The question was at which strain along [11-20] under uniaxial stress the minimum direct gap of ScAl2In3N6 (P31m) would reach 1.156 eV, within 0.005 eV. Calculations with AM05 in VASP 6.6.1 were used to answer it. All structures used here had first been relaxed with PBE. Calculations could be performed at -2.4, -1.6, -0.8 and 0 %, and at these settings alone.

The value obtained in the first run, at 0 %, was 1.265 eV. The first run used the extreme setting at one end of the available range, and its value was already too high. Only settings on one side of it could therefore bring the value down, and the next run used -1.6 %, which gave 1.194 eV. A straight line through the two most recent runs met the target at roughly -2.46 %. Since -2.4 % was the nearest available setting, it was taken next. It gave 1.157 eV. This lay within the tolerance of the target, and the search ended there after three runs.